We determine at what pressure the lattice parameter a of WSnO5 (Cc) comes to 13.092 Å within a tolerance of 0.008 Å. The calculations are carried out with PBEsol in SIESTA. Only the settings 0, 2, 4 and 6 GPa are admissible in the runs, which means that the search proceeds over these values alone.

A first calculation at 0 GPa gives a value of 13.155 Å.

As the current result is too high and pressure usually shortens the lattice parameters, the search continues on the side this indicates, with 2 GPa. That run gives 13.095 Å. After two runs, the setting 2 GPa gives 13.095 Å and so meets the target of 13.092 Å.